Which of 13 crystals that contain iron has a net spin moment per atom of 0.99 μB, within 0.05 μB? Candidates were calculated one at a time using PBEsol in SIESTA. Earlier calculations had given the following values of density of states near the Fermi level for the candidates.

| candidate | structure | DOS within 0.2 eV of the Fermi level (states/eV per atom) |
|---|---|---|
| FeNi3 | Cu3Au type | 0.7 |
| MnFeNi3Pt3 | P4mm | 0.8 |
| Ti2MnAl2FePd2 | P-4m2 | 0.4 |
| MnFe2Co | Cmmm | 1.3 |
| Fe3NiB2 | Fmm2 | 0.7 |
| FeCoNi | P3m1 | 1.2 |
| FeCoPt | Imm2 | 1.1 |
| LaFeO3 | cubic perovskite | 0.4 |
| FeCoNiPt | Pmmm | 0.7 |
| FeNi5 | Pmmm | 1.1 |
| Ba2MnFeO6 | P4/mmm | 0.3 |
| BaFeSn2O6 | P4/mmm | 0.4 |
| TiFeO3 | R3c | 0.5 |

The choice was guided by earlier results for crystals that contain iron, among which a higher density of states near the Fermi level mostly went with a larger net spin moment per atom.

The search started with FeCoPt, which gave 1.59 μB. Since the value exceeded the target, Fe3NiB2 was chosen for its lower density of states near the Fermi level of 0.7 states/eV per atom. The result was 1.01 μB. This crystal matched the requirement, and the search ended after two runs.